The goal is a maximum zone-centre phonon frequency without LO shift of 255.53 cm⁻¹, within 20.00 cm⁻¹, among 15 crystals of space group Pm-3m. Each candidate is calculated in turn, using MACE-MPA-0 in MACE 0.3.16.

Known values of the volume per atom, taken from earlier calculations, are given for all candidates in the table.

```
candidate	volume per atom (Å³)
Li8Te3O	19.08
La3YN	28.59
Nb3InN4	11.55
Co3InN	11.30
Ba3SbN	33.93
Li3InB	16.32
Zn3PbTe4	27.44
V3InN4	10.24
Lu3GaN4	12.59
Er3InN	21.74
SnPb3S4	26.71
Sr3SiO	25.71
Ni3HgC	11.53
Ti3TaC4	10.43
Hf3WC4	11.90
```

The choice is guided by earlier results for crystals of space group Pm-3m: where the volume per atom is larger, the maximum zone-centre phonon frequency without LO shift is mostly lower.

For Hf3WC4, the first candidate, the result is 612.25 cm⁻¹. With the result too high, we turn to SnPb3S4, which has a larger volume per atom (26.71 Å³). Result: 116.72 cm⁻¹. A linear estimate based on the last two results gives a volume per atom of about 22.56 Å³. Of the remaining crystals, Er3InN is closest at 21.74 Å³, and its result is 296.65 cm⁻¹. The linear estimate from the last two results is a volume per atom of about 22.88 Å³. Sr3SiO, with 25.71 Å³, is nearest among those left and gives 249.72 cm⁻¹. That matches the target of 255.53 cm⁻¹, and the search among crystals stops here.